Goal: a band gap of 3.91 eV (tolerance 0.02 eV) for Si3GeO8 (Cmmm), by adjusting the biaxial strain in the (001) plane. Method: PBEsol in VASP. The available settings are limited to -0.8, 0, +0.8 and +1.6 %, and I have no runs at any other value.

At 0 %, the first result was 3.87 eV.

The value is below the target. To find the direction, I tried +1.6 %, which gave 3.69 eV.

That moved away from the target. I turned to the other side and tried -0.8 %, which gave 3.97 eV.

I found no setting that gives 3.91 eV within the tolerance. The settings -0.8 % and 0 % are adjacent, and their results lie on either side of the target without reaching it. Of the two, 0 % comes closest with 3.87 eV. Interpolating linearly, the target would be reached at about -0.32 %.

The following table gives each run I performed, in the order in which it was done.

```
strain (%)	band gap (eV)
0	3.87
1.6	3.69
-0.8	3.97
```